For Si6SnC7 (R3m), the volume per atom depends on biaxial strain in the (0001) plane. Which value gives 11.41 Å³, within 0.04 Å³? r2SCAN calculations in VASP decide. For this search, the available settings are 0, +1, +2 and +3 %. Values in between cannot be calculated.

First try: 0 %. This gives 11.10 Å³. Here the result is too low. It is known that stretching a crystal usually gives it more volume. Following this, we try +2 %. It yields 11.50 Å³. The target lies between the results at 0 % and +2 %. So +1 %, between the two, comes next. It gives 11.30 Å³. So no available setting works. The neighbours +1 % and +2 % bracket 11.41 Å³, but both results fall outside the tolerance. +2 % is closest, with 11.50 Å³. A straight line through the two results meets the target at roughly +1.5 %.